**Adjusting the biaxial strain in the (100) plane to obtain a chosen density for W4SeS7 (Cm)**

To find out at which biaxial strain in the (100) plane the density of W4SeS7 (Cm) equals 8.26 g/cm³ to within 0.02 g/cm³, a series of PBE+D3(BJ) calculations was run in VASP. Only the settings -3, -2, -1 and 0 % were available for the runs.

At 0 %, the first calculation gives 8.11 g/cm³. It is known that stretching a crystal usually lowers its density. As the current value was too low, this pointed towards -2 %, and that run returned 8.39 g/cm³. From a linear estimate based on the last two runs, the target should be reached at about -1.1 %. Running at the nearest available setting, -1 %, gives 8.25 g/cm³. This value is sufficiently close to the target, and so no further runs were needed.

The following table brings together each of these runs, listed in the order they were done.

```
strain (%),density (g/cm³)
0,8.11
-2,8.39
-1,8.25
```